Crystals that contain aluminium screened by minimum direct gap

This search looks among 12 crystals that contain aluminium for a minimum direct gap of 1.4 eV within 0.2 eV. Candidates are taken one by one, and each is calculated with PBE+D3(BJ) in CP2K. The table below gives the formation energy for each candidate, taken from earlier calculations.

| candidate | formation energy (eV/atom) |
|---|---|
| AlGaO3 (R-3) | −2.46 |
| Al2In4SbP5 (Pm) | −0.26 |
| AlGaSbAs (Pmm2) | −0.21 |
| Al4As3P (Pmm2) | −0.46 |
| Al3InN4 (P3m1) | −1.06 |
| Al3SbP2 (Imm2) | −0.41 |
| Al3In2SbAs4 (Cm) | −0.25 |
| AlGa2As3 (P6_3mc) | −0.34 |
| Al2SbBr (Cm) | −0.20 |
| GaAlAs2 (R3m) | −0.36 |
| LuAl2GaO6 (R3) | −2.82 |
| Al3B3As2N4 (Amm2) | −0.33 |

We can use a trend from earlier results for crystals that contain aluminium: those with a higher formation energy mostly show a smaller minimum direct gap.

Starting with AlGa2As3, we obtain 0.7 eV.

Because the last result is too low, the next choice is Al3InN4, a crystal with a lower formation energy (−1.06 eV/atom). It gives 1.4 eV.

This crystal therefore meets the target of 1.4 eV, and the search is complete.